### A search over the pressure for a wanted lattice parameter a of Ag (P6_3/mmc)

For Ag (P6_3/mmc), the pressure is to be found at which the lattice parameter a comes to 2.834 Å ± 0.003 Å. Each setting is calculated with EAM in LAMMPS. The possible settings for a run are limited to 0, 2.5, 5 and 7.5 GPa, so the answer has to be found among these values.

We begin at 0 GPa, which yields 2.892 Å. The value so far is too high. Since pressure usually shortens the lattice parameters, the next run moves to 2.5 GPa, which gives 2.870 Å. The last two runs, joined by a straight line, point to roughly 6.6 GPa. The closest setting that can be used is 7.5 GPa, and it yields 2.833 Å. With this the target of 2.834 Å is met within the tolerance, and the search is complete.

The table below lists all runs described above, in the order in which they were carried out.

```
pressure (GPa)  a (Å)
0               2.892
2.5             2.870
7.5             2.833
```